# Selection from crystals of space group Pm on the basis of density

A crystal with a density of 10.14 g/cm³, within 0.20 g/cm³, was searched for among 10 crystals of space group Pm. To this end, the density was computed with SIESTA, using LDA, for one candidate at a time. The candidates are listed below together with their known mean atomic mass.

\begin{tabular}{lr}
\hline
candidate & mean atomic mass (u) \\
\hline
AuB3P3 & 46.05 \\
HfV3Si4 & 55.46 \\
Ni2PdPtGe4 & 88.68 \\
GeSnSe2S2 & 68.90 \\
Al2Ga2Sb3P & 73.71 \\
HfTa3Si4 & 104.21 \\
GaInAsN & 68.37 \\
Si2Ge9C5 & 48.12 \\
HfNb3Si4 & 71.19 \\
Zr2TaWSi4 & 82.45 \\
\hline
\end{tabular}

Among crystals of space group Pm, a higher mean atomic mass has been found in earlier results to go mostly with a higher density, and the selection was guided accordingly.

Initially, HfNb3Si4 was calculated, and its density was found to be 7.75 g/cm³. Since the value fell short of the target, Ni2PdPtGe4, with a higher mean atomic mass of 88.68 u, was calculated next, yielding 10.24 g/cm³. This crystal is therefore the one that was sought, and the search was ended.